Target: a mean nearest-neighbour distance of 1.563 Å for B2PN (Amm2), within 0.001 Å, reached by adjusting the strain along [100] under uniaxial stress. Each run is a PBE+D3 calculation in SIESTA. Runs are restricted to the settings -4.5, -3, -1.5 and 0 %.

A first run at -1.5 % gives 1.567 Å. So far the result is too high. It is known that stretching a crystal usually moves its atoms apart. The next setting was therefore -3 %, which gave 1.561 Å. The results of -3 % and -1.5 %, two neighbouring settings, lie on either side of 1.563 Å. Neither is within the tolerance, so no setting is found. The nearer result is that of -3 %, 1.561 Å. Interpolating linearly gives an estimate of about -2.5 %.